We seek the pressure for which the calculated minimum direct gap of Si2GeN4 (R3m) equals 4.764 eV within 0.009 eV. All runs use GLLB-SC in GPAW. All calculations used structures previously relaxed with LDA. Calculations are available only at the following settings: 0, 2.5, 5, 7.5 and 10 GPa.

At 7.5 GPa, the starting point, the result is 4.851 eV.

The target is lower than this. A second run, at 10 GPa, is needed to see in which direction to proceed, and it gives 4.894 eV.

A straight line through the last two points puts the target near 2.4 GPa. We run at 2.5 GPa, the nearest available setting, and obtain 4.761 eV.

The answer is therefore 2.5 GPa, which gives 4.761 eV. The search required three runs.